Sought is the one among 15 crystals of three elements whose c-axis lattice thermal conductivity at 300 K equals 17 W/(m K) within 3 W/(m K). Each candidate is calculated in turn with PBEsol using Quantum ESPRESSO. Earlier calculations give the following values of Debye temperature for the candidates.

| candidate | structure | elastic Debye temperature (K) |
|---|---|---|
| Zn2TeS | P-4m2 | 269.91 |
| MgZnO2 | R3m | 460.95 |
| Sr2HgN2 | I4/mmm | 292.36 |
| GaAlN2 | P3m1 | 725.58 |
| MgZn2O3 | I-4m2 | 432.64 |
| MgZnO2 | P4/mmm | 665.00 |
| GaAlN2 | P-4m2 | 723.09 |
| YAlN2 | P3m1 | 441.06 |
| NaMgAs | P4/nmm | 310.05 |
| Sc2GaN3 | P-3m1 | 713.96 |
| BaClF | P4/nmm | 245.43 |
| CaZn2P2 | P-3m1 | 425.01 |
| NaScO2 | R-3m | 670.20 |
| La2SeO2 | P-3m1 | 344.53 |
| ScGaN2 | P-4m2 | 477.05 |

Guiding the choice is a trend seen in earlier results for crystals of three elements: a higher Debye temperature mostly goes with a higher c-axis lattice thermal conductivity at 300 K.

First comes ScGaN2, whose c-axis lattice thermal conductivity at 300 K comes out as 33 W/(m K). With the value above the target, CaZn2P2 is tried next for its lower Debye temperature of 425.01 K. The result is 5 W/(m K). A straight line through the last two results puts the target at a Debye temperature of about 447.31 K. Of the candidates left, YAlN2 comes nearest (441.06 K), and it gives 19 W/(m K). This is the crystal that was looked for, and the search ends here.